Calculations with G0W0@PBE in ABINIT were made to find at which biaxial strain in the (111) plane the minimum direct gap of Li3ClO (Pm-3m) would come to 7.155 eV, with a tolerance of 0.005 eV. The crystal structures had been relaxed beforehand with PBEsol. No settings other than 0, +0.75, +1.5 and +2.25 % could be used for the runs.

At 0 %, the first calculation yielded 7.185 eV.

The first run used the extreme setting at one end of the available range, and its value was already too high. Only settings on one side of it could therefore bring the value down, and the next run used +0.75 %, which gave 7.155 eV.

This lay within the tolerance of the target, and the search ended there after two runs.